Target: an ionisation energy of 6.19 eV, within 0.10 eV. Candidates: 15 films that contain strontium. Method: PBE in CP2K, one candidate per run. The band gap of every candidate is known from earlier calculations:

| candidate | crystal structure | film | band gap (eV) |
|---|---|---|---|
| Sr2Ca2H7Cl(010) | – | 14 Å, Cl at the surface | 3.226 |
| SrCuP(11-20) | P6_3/mmc | 6.2 Å | 0.372 |
| SrTiO3(100) | I4/mcm | 5.5 Å | 3.028 |
| Sr2MgB2O6(100) | C2/m | 4.0 Å | 2.629 |
| Sr2RuMoO6(100) | I4/m | 11.2 Å | 0.194 |
| SrCaGe(001) | Pnma | 9.2 Å | 0.148 |
| SrZrO3(100) | Pnma | 5.9 Å | 3.286 |
| SrI2(100) | Pnma | 18.9 Å | 3.791 |
| SrTe2(001) | Pa-3 | 11.9 Å | 1.463 |
| SrPbF4(11-20) | R-3m | 4.2 Å | 5.225 |
| Sr2BrCl3(010) | – | 13 Å, Br at the surface | 4.434 |
| SrO(001) | rock salt | 13.0 Å | 2.627 |
| Sr2HfTiO6(100) | I4/m | 8.5 Å | 2.901 |
| Sr2HfO4(010) | Pbam | 10.3 Å | 2.945 |
| Sr3Ca3Ti6S4O14(100) | – | 8 Å, S at the surface | 1.319 |

The choice draws on earlier results for films that contain strontium: there, a larger band gap usually comes with a higher ionisation energy.

1. First calculated is SrTe2(001): 4.21 eV.
2. A larger band gap should raise the result, so SrI2(100) (3.791 eV) follows and gives 6.13 eV.

This crystal is the one sought, and the search ends.